The question is at which biaxial strain in the (0001) plane the c-axis lattice thermal conductivity at 300 K of AlN (wurtzite) reaches 339.3 W/(m K), within 6.0 W/(m K). Calculations with PET-MAD-S 1.6+D3(BJ) in UPET answer it. Only the settings -2, -1, 0, +1 and +2 % are available for runs.

The first setting is +2 %. It yields 249.5 W/(m K).

Run 1 used the outermost setting. The value was below the target. Settings past this end do not exist. The search therefore continues inward with 0 %. This run gives 294.3 W/(m K).

A linear estimate from the last two runs gives about -2.0 %. The closest setting available is -2 %. The run there gives 351.0 W/(m K).

One result is above the target and one below, at -2 % and 0 %. The next setting, -1 %, lies between them. It gives 320.4 W/(m K).

The settings -2 % and -1 % are neighbours in the range. The target of 339.3 W/(m K) lies between their results. Neither result is within the tolerance. The closer one is -2 %, with 351.0 W/(m K). A straight line between the two results reaches the target at about -1.6 %.